### Formation energy screening across crystals of space group F222

The aim is to find, among 10 crystals of space group F222, one with a formation energy of -1.1734 eV/atom (tolerance 0.0100 eV/atom). Each candidate is calculated in turn with r2SCAN in GPAW.

The table lists the candidates and their mean atomic mass, which is known in advance.

| candidate | mean atomic mass (u) |
|---|---|
| TiVSi2Ge2 | 50.04 |
| VMoSi2Ge2 | 58.05 |
| NbMoSi2Ge2 | 65.05 |
| TiMoSi2Ge2 | 57.54 |
| CdHgP4 | 72.82 |
| TiVGe4 | 64.89 |
| ZrSiGe | 63.98 |
| TiNbSi2Ge2 | 57.03 |
| TiTaSi4 | 56.86 |
| K4NbVAg2S8 | 48.28 |

Previous results for crystals of space group F222 say that a higher mean atomic mass mostly means a higher formation energy, at least within this group. The search relies on that.

TiMoSi2Ge2 first: -0.3278 eV/atom.

Since the value is too high, a lower mean atomic mass is needed. K4NbVAg2S8, with 48.28 u, gives -1.1742 eV/atom.

This crystal meets the target within the tolerance. Total: two runs.